At which strain along [0001] under uniaxial stress does the volume per atom of Ti (P6/mmm) reach 17.16 Å³, within 0.02 Å³? r2SCAN calculations in GPAW 26.7.0 are used to find out. Only -1.5, -0.75, 0, +0.75 and +1.5 % can be used as settings for the runs.

A first calculation at 0 % returns 17.01 Å³. The value so far is too low. Since stretching a crystal usually gives it more volume, the next run uses +0.75 %, which gives 17.09 Å³.

A straight line through the two latest results crosses the target at roughly +1.41 %. With +1.5 % as the nearest available setting, the run gives 17.17 Å³. That matches the target of 17.16 Å³ within the tolerance, and the search stops here.